A target work function among films with (110) faces that contain platinum

Which of 14 films with (110) faces that contain platinum comes to a work function of 4.530 eV, within 0.060 eV, is found by calculating the candidates one after another with PBEsol in VASP. Here is the mean nearest-neighbour distance for each candidate, as found in earlier calculations.

| candidate | crystal structure | film | mean nearest-neighbour distance (Å) |
|---|---|---|---|
| NbPt2(110) | Immm | 9.1 Å | 2.66 |
| NiPtSiGe(110) | – | 7 Å, Ge at the surface | 2.37 |
| Al3Pt2Ir5(110) | – | 11 Å, Pt at the surface | 2.54 |
| Al4Co2NiPt(110) | P4/mmm | 6.0 Å | 2.45 |
| Y3CdHg2Pt3(110) | – | 8 Å, Hg at the surface | 2.83 |
| CdAgPt2Pb2(110) | – | 9 Å, Ag at the surface | 2.74 |
| HgPtSn(110) | half-Heusler | 11.3 Å | 2.75 |
| LaPtGe(110) | I4_1md | 4.5 Å | 2.55 |
| Al3Co5Pt2(110) | – | 10 Å, Pt at the surface | 2.45 |
| Fe2PdPt(110) | Pmmm | 8.7 Å | 2.59 |
| Fe2NiPt3(110) | – | 11 Å, Ni at the surface | 2.57 |
| Al4CuPt(110) | Cmme | 8.9 Å | 2.50 |
| Pt2SnPb3Te6(110) | – | 10 Å, Pt at the surface | 2.95 |
| Zr4CuAuPt2(110) | – | 9 Å, Au at the surface | 2.76 |

The choice of candidates is guided by what earlier results show for films with (110) faces that contain platinum: a larger mean nearest-neighbour distance usually comes with a smaller work function.

Starting with Y3CdHg2Pt3(110), we find a work function of 3.886 eV. Since the value falls short, the search moves to CdAgPt2Pb2(110), whose mean nearest-neighbour distance of 2.74 Å is smaller. It gives 4.487 eV. With this, the target of 4.530 eV is met within the tolerance, and the search among the crystals is over.